## Exercise: searching crystals with the spinel structure for a wanted elastic constant C11

Exercise: which of 8 crystals with the spinel structure has an elastic constant C11 of 183.25 GPa, within 6.00 GPa? The elastic constant C11 is calculated with PET-MAD-S 1.6 in UPET 0.3.1, one candidate at a time.

Start with what is known. Earlier calculations give the following mean nearest-neighbour distances for the candidates.

| candidate | mean nearest-neighbour distance (Å) |
|---|---|
| ZrHf2N4 | 2.113 |
| MgIn2O4 | 2.072 |
| CaIn2O4 | 2.201 |
| In2CdO4 | 2.187 |
| MgAl2Se4 | 2.549 |
| Na2WS4 | 2.390 |
| Na2WSe4 | 2.515 |
| ZnIn2O4 | 2.066 |

Among crystals with the spinel structure, a larger mean nearest-neighbour distance mostly goes with a lower elastic constant C11. This is known from earlier results, and it guides our choice. For MgIn2O4, the first candidate, we get 211.51 GPa. The value is above the target. The next candidate should have a larger mean nearest-neighbour distance. We take ZrHf2N4, whose mean nearest-neighbour distance is 2.113 Å. The result is 326.05 GPa. For ZrHf2N4 the value moved the wrong way. The rule of thumb fails here. The mean nearest-neighbour distance alone does not decide the result. We continue. We are too high. A crystal with a larger mean nearest-neighbour distance should help. Na2WS4 has 2.390 Å and gives 59.05 GPa. We are too low. A crystal with a smaller mean nearest-neighbour distance should help. In2CdO4 has 2.187 Å and gives 179.51 GPa. The search ends here, since this crystal is the one we looked for.